Locating the share of Mo replaced by Ta at which WMo (Ama2) reaches a set density

We search for the share of Mo replaced by Ta that brings the density of WMo (Ama2) to 17.10 g/cm³, allowing 0.10 g/cm³, using r2SCAN in VASP. We can run the calculation at 0, 25, 50, 75 and 100 %, but not at any other setting.

We start at 25 % and obtain 15.30 g/cm³. The first value is too low, and one point gives no direction. The run at 50 % returns 16.05 g/cm³. A straight line through the last two runs reaches the target at about 85 %. The nearest available setting is 75 %, which gives 16.81 g/cm³. Going further in the same direction, the run at 100 % gives 17.53 g/cm³. Neither 75 % nor 100 % meets the tolerance, although the target of 17.10 g/cm³ lies between their results and the two settings are neighbours. The closest result is 16.81 g/cm³, from 75 %. Drawing a straight line between both results gives about 85 % for the target.